Finding the pressure that gives ZnS (R3m) a target band gap

For ZnS (R3m), we look for the pressure at which the band gap comes to 2.41 eV within 0.02 eV. All runs use PBEsol and are done in the unnamed plane-wave code. Runs can be done at 0, 3, 6 and 9 GPa, but not at any setting in between or beyond.

A first calculation at 0 GPa yields 2.11 eV. The value from the first run, taken at one end of the settings, is too low. Settings on one side are all that is left to try. Next comes 3 GPa, giving 2.27 eV. Drawing a straight line through the last two points puts the target near 5.6 GPa, so we run at 6 GPa, the closest setting available, and get 2.40 eV. That meets the target of 2.41 eV. The search is complete after three runs.